At which share of Se replaced by S does the mean nearest-neighbour distance of Bi2Te2Se (single layer) reach 3.0287 Å, within 0.0020 Å? Calculations with PET-MAD-S 1.6 in UPET 0.3.1 can answer this. Runs were possible at a fixed set of settings only. These were 0, 33.3, 66.7 and 100 %.

At 66.7 %, the calculation gives 3.0372 Å. The result is above the target. We need a second point to learn the direction. At 33.3 %, we get 3.0500 Å. A linear estimate from the last two results points to about 89 %. We run the closest setting, 100 %, and get 3.0278 Å. That meets the target of 3.0287 Å, so the search is over.